### Finding the biaxial strain in the (100) plane that gives Na2Zn2O3 (P2_1/c) the wanted volume per atom

At what biaxial strain in the (100) plane does the volume per atom of Na2Zn2O3 (P2_1/c) come to 12.42 Å³ (within 0.03 Å³)? To find out, we ran PBEsol calculations in SIESTA 5.4.2. Only a fixed set of settings is available for runs, namely -3.6, -2.4, -1.2 and 0 %.

The first run, at 0 %, gives 12.79 Å³.
So far the result is too high. The physics helps here: stretching a crystal usually gives it more volume. Following that, we go to -1.2 %, which gives 12.61 Å³.
From a straight line through the last two points, the target should be at roughly -2.5 %. At -2.4 %, the nearest setting, we get 12.44 Å³.
The target of 12.42 Å³ is met within the tolerance, and the search ends here.

For reference, this is the full list of runs, oldest first:

| strain (%) | volume per atom (Å³) |
|---|---|
| 0 | 12.79 |
| -1.2 | 12.61 |
| -2.4 | 12.44 |